## Matching a wanted effective hole mass across crystals of space group R3m

This workflow searches 14 crystals of space group R3m for one whose effective hole mass equals 0.97 mₑ to within 0.06 mₑ, calculating candidates one after another with PBEsol in VASP. As a starting point, the workflow draws on earlier calculations of the band gap, listed here for every candidate.

| candidate | band gap (eV) |
|---|---|
| K3LiNb4O12 | 2.26 |
| Mg5Te4Se | 1.92 |
| GaAsO3 | 2.59 |
| Al5B2As7 | 0.35 |
| ScGaO3 | 2.06 |
| CaHf2PbO6 | 3.62 |
| ScInCd3O6 | 0.53 |
| Si3Ge11 | 0.34 |
| Y2Sc2InN5 | 0.52 |
| BaCaTi2O6 | 2.25 |
| NaSbSeO | 1.27 |
| Mg4Zn4Se3S5 | 1.75 |
| CaZn3O4 | 0.97 |
| MnCdS2 | 0.34 |

In earlier results for crystals of space group R3m, crystals whose band gap is larger mostly have an effective hole mass that is larger, which serves as a guide for the selection.

1. For K3LiNb4O12, the first crystal calculated, the effective hole mass is 1.54 mₑ.
2. Since the result lies above the target, a crystal with a smaller band gap is taken next: NaSbSeO, at 1.27 eV, which gives 1.13 mₑ.
3. Drawing a straight line through the two most recent results places the target near a band gap of 0.88 eV. The nearest remaining crystal is CaZn3O4, at 0.97 eV, which yields 0.99 mₑ.

The result matches the target of 0.97 mₑ within the tolerance, so the search stops with this crystal.